The search looks among 11 crystals that contain sulfur for one with a bulk modulus of 42.84 GPa, to within 3.00 GPa. Candidates are calculated one after the other with PET-OMat-S in UPET 0.3.1.

For each candidate, the volume per atom is already known from earlier calculations:

| candidate | volume per atom (Å³) |
|---|---|
| Mg2Hg2TeSe2S (Pm) | 29.34 |
| Ru2Sb2TeS (P2_1) | 20.75 |
| VSnS4 (Cmmm) | 21.02 |
| MgZn2Cd3S6 (P3m1) | 23.61 |
| BaSnS2 (R-3m) | 29.50 |
| Mg5Zn3Se7S (R3m) | 25.19 |
| Ni2SeS (P-3m1) | 14.41 |
| TaCu3SeS3 (R3m) | 21.62 |
| Li2HfNiS4 (P2/m) | 17.11 |
| Zn7CdTe4Se2S2 (Pm) | 26.43 |
| Ca5SeS4 (C2/m) | 24.00 |

Earlier results for crystals that contain sulfur show that those with a larger volume per atom mostly have a lower bulk modulus. This guides the choice of the next candidate. First, Zn7CdTe4Se2S2 is calculated. Its bulk modulus is 48.50 GPa. To bring the value down, a crystal with a larger volume per atom is chosen: Mg2Hg2TeSe2S, at 29.34 Å³. It gives 41.49 GPa. Since the value is within the tolerance, this crystal is the answer, and no further crystals need to be checked.